Among 13 crystals that contain indium, one with a band gap of 1.448 eV, within 0.060 eV, was sought by calculating candidates in sequence with SIESTA 5.4.2 and LDA. All structures had first been relaxed using r2SCAN.

Below, each candidate is listed with its mean atomic mass, which is already known.

| candidate | mean atomic mass (u) |
|---|---|
| AlInCuAuTe4 (I-4) | 114.09 |
| Na3In2CoO6 (C2/m) | 37.79 |
| In4NiCu (P4/mmm) | 96.92 |
| In4AgAu3O8 (Imm2) | 80.38 |
| Sc2AlInN4 (C2/m) | 35.97 |
| Al3InCu2Au2Te8 (C2) | 108.60 |
| InPd2Ge (Pmn2_1) | 100.07 |
| Al2InBAs4 (Cm) | 59.91 |
| AlIn5As2P4 (P3m1) | 72.90 |
| GaInAs2 (P3m1) | 83.60 |
| NaIn2AgSe4 (Pc) | 84.55 |
| Zn4AlInO7 (P6_3/mmc) | 39.64 |
| Al3GaInP5 (R3m) | 42.04 |

For crystals that contain indium, earlier results indicate that the band gap is mostly smaller where the mean atomic mass is higher. I chose the candidates accordingly.

A first calculation for AlInCuAuTe4 gave 0.193 eV.

As the result was below the target, the next candidate needed a lower mean atomic mass. Al3GaInP5, with 42.04 u, gave 1.039 eV.

The value was too low. Sc2AlInN4 has a lower mean atomic mass (35.97 u) and gave 1.453 eV.

That places the crystal within the tolerance, and the search among the candidates ended there.